Our goal is a Drude plasma energy of 10.24 eV, within 0.30 eV, among 14 crystals of two elements. We compute the Drude plasma energy of one candidate after another with PBEsol in the unnamed plane-wave code. Previous calculations supply the Fermi velocity for all candidates, which the table shows.

```
candidate,mean Fermi velocity (×10⁵ m/s)
Ta3W (Fm-3m),6.41
TiIn2 (I4/mmm),3.82
NbMo2 (I4/mmm),7.59
LiCu2 (P6/mmm),9.90
Hf2N (CdI2 type),3.01
Nb3Cu (Cmmm),4.33
Al3Ag (Cmmm),10.57
Cu3Pt (Fm-3m),7.54
SiGe2 (fluorite),11.88
NbP2 (P6/mmm),6.39
Nb2Ru (I4/mmm),4.09
AuPd3 (Cu3Au type),2.96
HfCl2 (fluorite),2.07
MgPd3 (Cu3Au type),3.29
```

Earlier results for crystals of two elements show that those with a higher Fermi velocity mostly have a higher Drude plasma energy. We use this to guide the choice.

1. For NbMo2, our first candidate, the Drude plasma energy is 7.46 eV.
2. That is too low, so we turn to a crystal with a higher Fermi velocity: SiGe2, with 11.88 ×10⁵ m/s. It gives 10.34 eV.

This crystal meets the requirement, and we end the search.